Target: a density of 5.852 g/cm³ for Sr2ZrSnO6 (Amm2), within 0.010 g/cm³. Setting varied: pressure. Each run is calculated with rigid-ion Morse in LAMMPS. Only the settings 0, 2, 4 and 8 GPa are supported for runs.

The initial run is made at 0 GPa and gives 5.726 g/cm³. The result is too low, and because pressure raises the density, the search moves to 4 GPa. This run gives 5.856 g/cm³. The result matches the target 5.852 g/cm³ within the tolerance, so no further runs are needed. Interpolation between the runs places the exact value of 5.852 g/cm³ at about 3.88 GPa.